Using PBEsol in GPAW, we calculate the volume per atom of one candidate at a time, looking among 10 crystals that contain silicon for one that gives 12.6 Å³ within 0.6 Å³.

Each candidate's mean atomic mass is known in advance and appears in the table.

| candidate | structure | mean atomic mass (u) |
|---|---|---|
| Zn4SiPb3As8 | C2 | 94 |
| TaNb2PdSi4 | Pm | 73 |
| TaV2SiC2 | P3m1 | 56 |
| Si6GeC5 | Pmm2 | 25 |
| SiSn | Pm | 73 |
| ZrHfSi2O8 | P422 | 38 |
| Ti2PdWSi4 | Pm | 62 |
| HfSi2Ge3 | I-4m2 | 75 |
| ZnSiP2 | P3m1 | 39 |
| Ti3Ir3SiGe2 | P3 | 99 |

For crystals that contain silicon, earlier results suggest that a higher mean atomic mass usually goes with a larger volume per atom. This helps us decide which candidate to try.

The first candidate is TaNb2PdSi4, and its volume per atom comes out as 15.1 Å³. The result is above the target. Following the rule of thumb, we move to a lower mean atomic mass and choose TaV2SiC2 (56 u), which gives 11.2 Å³. From a linear estimate through the last two points, the target lay near a mean atomic mass of 62 u. The nearest candidate left was Ti2PdWSi4, with 62 u. Its result was 14.4 Å³. The search is now finished, and it has not found the crystal we were after. From the rule behind the search and the values computed so far, the mean atomic mass should fall between 56 u and 62 u. Checking the remaining candidates shows that none of them is in this range. The nearest result came from TaV2SiC2, at 11.2 Å³.